Finding the share of K replaced by Na that gives KCuMoN2 (P-4m2) a wanted volume per atom

Using PET-OMAD-S in UPET, we calculate the volume per atom of KCuMoN2 (P-4m2) at several values of the share of K replaced by Na until it reaches 15.85 Å³, within 0.09 Å³. Calculations are available only at 0, 25, 50, 75 and 100 %, so the answer has to be chosen from among these settings.

A first calculation at 100 % yields 14.42 Å³. We started at one end of the available settings, and the value there is too low. Only the settings on the opposite side can help, so the next run uses 75 % and yields 14.97 Å³. Taking the last two runs as points on a straight line puts the target at roughly 35 %. Running at 25 %, as near to that as the settings allow, gives 15.83 Å³. With this result inside the tolerance, the search is finished.